We searched 12 crystals of space group I-4m2 for an effective electron mass of 0.10 mₑ (tolerance 0.01 mₑ), calculating one candidate after another with optB88-vdW in SIESTA. Earlier calculations give the minimum direct gap of each candidate:

\begin{tabular}{lr}
\hline
candidate & minimum direct gap (eV) \\
\hline
Zn5SeS4 & 1.811 \\
AlGa2N3 & 2.320 \\
Mg3Se2S & 2.832 \\
MgZn2Se2S & 1.970 \\
Mg5TeSe2S2 & 2.185 \\
ScGa2N3 & 2.267 \\
Al3BiSb2 & 0.624 \\
Cd3Se2S & 0.643 \\
Zn2CdSe2S & 1.092 \\
Zn2HgSe2S & 0.461 \\
Ga2InN3 & 0.536 \\
Al3Sb2As & 0.965 \\
\hline
\end{tabular}

Among earlier results for crystals of space group I-4m2, those with a larger minimum direct gap mostly have a larger effective electron mass, which guides the choice here.

First up is Mg5TeSe2S2: its effective electron mass comes out at 0.21 mₑ. Above the target, hence a smaller minimum direct gap: Cd3Se2S, with 0.643 eV, gives 0.07 mₑ. A linear estimate from the last two points suggests a minimum direct gap near 0.973 eV. The closest remaining candidate is Al3Sb2As, at 0.965 eV, giving 0.10 mₑ. This crystal matches the target of 0.10 mₑ, and the search stops.